## Selecting from crystals that contain nitrogen by minimum direct gap

Among 11 crystals that contain nitrogen, we look for one with a minimum direct gap of 2.2 eV within 0.1 eV. HSE06 calculations in VASP handle one candidate after the other. The calculations start from structures already relaxed with r2SCAN+rVV10. The mean atomic mass is available in advance for every candidate and appears in the table below.

| candidate | structure | mean atomic mass (u) |
|---|---|---|
| GaBPN | Pmm2 | 31.4 |
| AlB2N3 | C2/m | 15.1 |
| CuAgC4N6 | Amm2 | 25.3 |
| GaBN2 | Pmm2 | 27.1 |
| GaIn2N3 | Cmcm | 56.9 |
| Al2PN | Amm2 | 24.7 |
| InBN2 | P-6m2 | 38.4 |
| InBN2 | Pmm2 | 38.4 |
| H2C9S2I2N2 | P-1 | 26.8 |
| B2PN | Amm2 | 16.7 |
| GaB2N3 | Cmcm | 22.2 |

This trend holds for crystals that contain nitrogen in earlier results: as the mean atomic mass gets higher, the minimum direct gap mostly gets smaller. It guides which candidate comes next.

First, we calculate CuAgC4N6 and obtain 3.6 eV.

Too high, so we choose InBN2 (P-6m2), whose mean atomic mass is higher at 38.4 u. Its result is 0.5 eV.

A linear estimate through the last two results gives a mean atomic mass of about 31.2 u for the target. GaBPN, at 31.4 u, comes closest among those left and yields 0.8 eV.

To raise the value, the next candidate is H2C9S2I2N2, with a lower mean atomic mass of 26.8 u. It gives 2.2 eV.

This crystal meets the target, and the search ends.